Search for the biaxial strain in the (001) plane that gives GaIn3P4 (Pmm2) a target band gap

At which biaxial strain in the (001) plane does GaIn3P4 (Pmm2) have a band gap of 1.412 eV? A deviation of up to 0.020 eV is accepted. The search uses HSE06@PBE calculations run in GPAW 26.7.0. The geometries come from a prior relaxation with PBEsol. Only the settings -1.5, 0, +1.5 and +3 % are available for runs.

The first run is made at 0 %. It gives 1.564 eV. This value is too high. One run does not show which way to go. A second run is therefore made at -1.5 %. It gives 1.607 eV. The direction was wrong. A run at +1.5 % follows on the other side and gives 1.401 eV. This lies within the tolerance. The search ends after three runs. By interpolation, the setting for exactly 1.412 eV is about +1.40 %.